## Reaching a target mean nearest-neighbour distance for ZrN (rock salt) by adjusting the strain along [001] under uniaxial stress

Which strain along [001] under uniaxial stress gives ZrN (rock salt) a mean nearest-neighbour distance of 2.2967 Å? We accept any result within 0.0006 Å. To find out, we run rev-vdW-DF2 calculations in CP2K 2026.2. Only the following settings can be chosen for a run: 0, +0.75, +1.5 and +2.25 %.

We begin at +1.5 %. The first run gives 2.2927 Å. The target is higher than this. With only one run, the direction is unknown. So we also calculate at 0 %, which yields 2.2982 Å.

A straight line through the two latest points crosses the target at roughly +0.41 %. So we go to +0.75 %, the nearest setting. This gives 2.2954 Å. The search ends without a match. The target is 2.2967 Å. It lies between the results for 0 % and +0.75 %, which are neighbouring settings. Neither result is within the tolerance. +0.75 % comes closest, with 2.2954 Å. By linear interpolation, the target would be reached at about +0.40 %.

For reference, the following table collects all the runs in the order we made them.

| strain (%) | mean nearest-neighbour distance (Å) |
|---|---|
| 1.5 | 2.2927 |
| 0 | 2.2982 |
| 0.75 | 2.2954 |